## The thickness of a hydrogen-capped film with (110) faces at which GeSn (zinc blende) reaches the target band gap

For GeSn (zinc blende), the band gap is to be brought to 0.46 eV, within 0.05 eV, by varying the thickness of a hydrogen-capped film with (110) faces. Calculations with PBE+D3(BJ) in CP2K supply the values. The accessible settings are limited to 4.3, 6.5, 8.6 and 10.8 Å.

The search begins at 8.6 Å, which gives 0.68 eV. The value is above the target, but the direction of change is not yet known. At 6.5 Å, a second run gives 0.90 eV. The last step went the wrong way. The next run is therefore at 10.8 Å, on the other side, and gives 0.48 eV. This meets the tolerance. The search is complete.